The question is which of 16 crystals of two elements has a mean nearest-neighbour distance of 2.5232 Å, within 0.0300 Å. The mean nearest-neighbour distance is calculated one candidate at a time with SevenNet-0 in SevenNet.

The following table gives the mean atomic mass of all candidates. These values were available before the search.

| candidate | structure | mean atomic mass (u) |
|---|---|---|
| Si3Ge | P2/m | 39.22 |
| TiIn | Pmma | 81.34 |
| Fe5Ni | Cmmm | 56.32 |
| In2Pt | antifluorite | 141.57 |
| MgO | P6_3mc | 20.15 |
| YbO | rock salt | 94.52 |
| GaP | wurtzite | 50.35 |
| TiGe | zinc blende | 60.25 |
| ZnO | CsCl type | 40.69 |
| TiNi | CsCl type | 53.28 |
| BP | wurtzite | 20.89 |
| GeO2 | C222_1 | 34.88 |
| RuW | WC type | 142.45 |
| Ni4N | Pm-3m | 49.76 |
| CrFe | CsCl type | 53.92 |
| Pt3O4 | Pm-3n | 92.75 |

Earlier results indicate a rule for crystals of two elements. Those with a higher mean atomic mass mostly show a larger mean nearest-neighbour distance. The search relies on this rule. Candidate one is GaP. Its calculated mean nearest-neighbour distance is 2.3822 Å. Too low, so we move to a higher mean atomic mass. The candidate is TiGe, at 60.25 u. The calculation yields 2.5257 Å. The tolerance is met by this crystal. The search took two runs in total.